Which of 12 crystals that contain aluminium has a volume per atom of 10.645 Å³, within 0.400 Å³? I calculate the volume per atom with PET-MAD-S 1.6 in UPET, one candidate at a time. The mean atomic mass of all candidates is known beforehand. It is given in the following table.

| candidate | mean atomic mass (u) |
|---|---|
| AlGaIn6Te8 (Amm2) | 112.90 |
| AlGaIn2P4 (I-4) | 56.28 |
| Al8Sb3As2P3 (P3m1) | 51.49 |
| AlGa2InO6 (P-3m1) | 37.72 |
| Al4As3P (Cm) | 45.46 |
| AlIn4Sb2P3 (R3m) | 82.27 |
| Y3Ti3Al2C2 (P4mm) | 48.83 |
| AlGaIn2As3P (Cm) | 72.76 |
| AlAs (NiAs type) | 50.95 |
| AlGa2InSe6 (R3) | 75.51 |
| Y2Al3As2 (C2/m) | 58.37 |
| AlInAsN (P3m1) | 57.68 |

Among crystals that contain aluminium, a higher mean atomic mass has mostly gone with a larger volume per atom in earlier results, and this guides my choice.

For Y2Al3As2, the first candidate, the volume per atom comes out as 20.334 Å³.

Above the target. A crystal with a lower mean atomic mass comes next, AlGa2InO6 with 37.72 u, giving 10.628 Å³.

That matches the target of 10.645 Å³ within the tolerance, and I stop after two runs.